This search runs through 13 crystals that contain gallium one by one. It stops at a band gap of 0.899 eV, within 0.060 eV. All calculations use PBEsol in VASP. Before these calculations, each structure was relaxed with PBE. Below, each candidate appears with its known mean atomic mass.

```
candidate           mean atomic mass (u)
GaInB2N4 (P3m1)                    32.77
Ga2SbAs (P-4m2)                    84.03
Ca6GaN5 (P6_3/mcm)                 31.69
Ga4PN3 (P3m1)                      43.99
Ga4AsP3 (Amm2)                     55.84
Ga2BAs3 (Imm2)                     62.50
Al2Ga3Co5 (R-3m)                   55.78
CaGa2 (P6/mmm)                     59.84
Ga2Fe3Co3C (P4mm)                  55.09
GaInSbAs (P3m1)                    95.31
Y2GaN3 (P-3m1)                     48.26
YGaO3 (R3c)                        41.33
Ga2S3 (Cc)                         47.13
```

For crystals that contain gallium, mean atomic mass and band gap tend to move in opposite directions. Earlier results show a higher mean atomic mass mostly paired with a smaller band gap. This steers the choice.

1. CaGa2 is calculated first. It gives 0.000 eV.
2. The value lies below the target. A candidate with a lower mean atomic mass is needed. YGaO3, at 41.33 u, gives 3.342 eV.
3. The linear estimate calls for a mean atomic mass near 54.86 u. The closest remaining candidate is Ga2Fe3Co3C, with 55.09 u. The result is 0.000 eV.
4. A straight line through the last two results points to a mean atomic mass of roughly 51.39 u. Among those left, Y2GaN3 is nearest with 48.26 u. Its result is 0.902 eV.

This is the crystal sought. The search ends after four runs.